We look for a crystal with a density of 6.165 g/cm³, give or take 0.300 g/cm³, among 12 crystals that contain carbon. The calculations use PBE in VASP and are done for one candidate at a time. We already know the mean atomic mass of all candidates:

| candidate | mean atomic mass (u) |
|---|---|
| Hf2TiSi3C6 (Cm) | 46.76 |
| Zr3HfC4 (I4/mmm) | 62.53 |
| Sc6InSnC2 (Fm-3m) | 52.73 |
| Ti2NbMoC4 (R3m) | 41.58 |
| HfWMoC2 (R3m) | 96.46 |
| TaNb2CN2 (Imm2) | 67.80 |
| Zr2WC3 (I4/mmm) | 67.05 |
| Si3Pb2C5 (P3m1) | 55.87 |
| Zr3CN2 (C2/m) | 52.28 |
| LuAlSnC2 (P-4m2) | 68.94 |
| Hf2Ta2NbC5 (Imm2) | 87.18 |
| NbMo2CN2 (P3m1) | 54.14 |

Among crystals that contain carbon, a higher mean atomic mass mostly goes with a higher density, according to earlier results. This helps us choose the next candidate.

Our first choice is HfWMoC2, which gives 12.561 g/cm³.

We are above the target, so we move to Si3Pb2C5, with a lower mean atomic mass of 55.87 u. Its result is 6.837 g/cm³.

The linear estimate from the last two results is a mean atomic mass of about 51.10 u. We take Zr3CN2, whose mean atomic mass of 52.28 u is nearest, and obtain 6.967 g/cm³.

The value for Zr3CN2 is further from the target than before. This shows that the mean atomic mass alone does not fix the result, and the search continues. Since the value is too high, we look for a lower mean atomic mass. Hf2TiSi3C6, at 46.76 u, gives 6.079 g/cm³.

This is the crystal we were looking for, so the search ends after four runs.